**Biaxial strain in its plane as a handle on the mean nearest-neighbour distance of TiSn2S6 (single layer)**

For TiSn2S6 (single layer), we want the biaxial strain in its plane that gives a mean nearest-neighbour distance of 2.5054 Å within 0.0008 Å. Calculations with PET-OMAD-S in UPET 0.3.1 settle this. Runs are possible only at the following settings: 0, +0.75, +1.5 and +2.25 %.

We start at +1.5 % and obtain 2.4996 Å.

So far the result is too low, and stretching a crystal usually moves its atoms apart. That points to +2.25 % as the next setting. It gives 2.5053 Å.

That is close enough to the target of 2.5054 Å, and the search stops.